Tuning the mean nearest-neighbour distance of Mg6ZnCdO8 (P4/mmm) by biaxial strain in the (001) plane

For Mg6ZnCdO8 (P4/mmm), we look for the biaxial strain in the (001) plane that gives a mean nearest-neighbour distance of 2.1170 Å within 0.0007 Å, using PBE calculations in VASP 6.6.1. We restrict the calculations to the settings -0.75, 0, +0.75 and +1.5 %, since the setup admits no others.

At 0 %, the first calculation yields 2.1211 Å. This is too high, and one run does not show which way to go, so we make a second run at -0.75 %. It gives 2.1240 Å.

Drawing a straight line through the last two results, we expect the target at about +1.06 %. The run at +0.75 %, the nearest setting, yields 2.1173 Å. This is close enough to the target of 2.1170 Å, and the protocol ends after three runs.